Screening of crystals of space group P-43m for a chosen band gap

Goal: a band gap of 0.5 eV (tolerance 0.1 eV) among 10 crystals of space group P-43m. Method: PBE+D3(BJ) in VASP, one candidate per run.

The table below lists the mean atomic mass of each candidate, which was already known.

| candidate | mean atomic mass (u) |
|---|---|
| Ga4As3P | 67 |
| Ga4PN3 | 44 |
| Ga4Sb3P | 84 |
| In4Sb3As | 112 |
| Ga4Sb3As | 90 |
| AlGa3Sb4 | 90 |
| Mg3CdO4 | 31 |
| InB3N4 | 25 |
| Al4Sb3As | 69 |
| AlB3N4 | 14 |

Earlier results for crystals of space group P-43m link the two properties: a higher mean atomic mass mostly means a smaller band gap. I pick the candidate accordingly.

My first calculation was for Ga4PN3. It gave 0.0 eV.

Since the value falls short of the target, I took InB3N4, whose mean atomic mass is lower at 25 u. The result was 3.4 eV.

The two latest results, joined by a straight line, point to a mean atomic mass of roughly 41 u. I chose Mg3CdO4, whose mean atomic mass of 31 u is closest, and got 2.1 eV.

I stopped after three runs without finding the crystal. Given the search rule and my results, its mean atomic mass should lie between 31 u and 44 u, and every untried candidate falls outside that range. The best I reached was 0.0 eV for Ga4PN3.